Among 14 crystals of space group F-43m, we look for one whose density comes to 15.671 g/cm³ within 0.500 g/cm³, calculating the density with AM05 in VASP 6.6.1 for one candidate after another. Each candidate's mean atomic mass is known beforehand, as the following table shows.

| candidate | mean atomic mass (u) |
|---|---|
| BaNaZrBiO6 | 56 |
| TiAlCuPt | 83 |
| Fe2CoSi | 50 |
| ZrGaIr4 | 155 |
| TaRuWMo | 140 |
| ZrSiO4 | 31 |
| TiAlNiCu | 49 |
| BaNaHfBiO6 | 64 |
| AlAgPtRu | 108 |
| Be4GaRe | 49 |
| CsLiCrO4 | 37 |
| MnNiAgGe | 74 |
| ZrAgIr4 | 161 |
| Mg4GaRe | 59 |

Previous calculations on crystals of space group F-43m indicate that the density is mostly higher where the mean atomic mass is higher. This relation, limited to crystals of space group F-43m, is used to choose the next candidate. For the first candidate, BaNaHfBiO6, the density is found to be 7.530 g/cm³. Being too low, this points towards a higher mean atomic mass. The candidate TaRuWMo, with a mean atomic mass of 140 u, gives 15.184 g/cm³. The value lies within the tolerance, so this is the crystal the search was meant to find.